For CdHgSeS (R3m), the pressure is varied until the density comes to 6.975 g/cm³, within 0.020 g/cm³. The calculations use PBEsol in VASP. Runs are possible at 0, 1, 2 and 4 GPa only.

Starting at 0 GPa gives 6.554 g/cm³.

The current value is too low. Since pressure raises the density, the next run uses 2 GPa, which gives 6.774 g/cm³.

The last two results, joined by a straight line, reach the target at about 3.8 GPa. At 4 GPa, the nearest available setting, the result is 6.972 g/cm³.

This matches the target within tolerance. Three runs in total.

All runs described above are listed below in the order in which they were made.

| pressure (GPa) | density (g/cm³) |
|---|---|
| 0 | 6.554 |
| 2 | 6.774 |
| 4 | 6.972 |